# Crystals of space group P3m1: search for a crystal with the required Debye temperature

The objective was a Debye temperature of 131.8 K, within 20.0 K, from one of 13 crystals of space group P3m1. Candidates were calculated one after another in the unnamed plane-wave code with PBE.

The mean atomic mass was known for each candidate in advance:

\begin{tabular}{lr}
\hline
candidate & mean atomic mass (u) \\
\hline
Al3As2P & 43.6 \\
Sc2GaN3 & 33.6 \\
Zn6TeSe4S & 72.3 \\
GaAlN2 & 31.2 \\
CsInWMoO8 & 54.6 \\
AlBN2 & 16.5 \\
NbMo3C2N2 & 54.1 \\
Mg4Si3SnN8 & 25.8 \\
RbTlSnF6 & 58.1 \\
MgZn2O3 & 33.8 \\
Zn2Cd4TeS5 & 72.4 \\
AlGa2AsP2 & 50.5 \\
Cd6TeSe5 & 99.7 \\
\hline
\end{tabular}

Previous results for crystals of space group P3m1 had shown that a higher mean atomic mass was mostly accompanied by a lower Debye temperature, and the next pick was based on this.

The search started with Sc2GaN3, which gave 489.9 K. With the result too high, the search moved to a higher mean atomic mass: RbTlSnF6 (58.1 u), which gave 136.4 K. This crystal matched the requirement, and the search ended after two runs.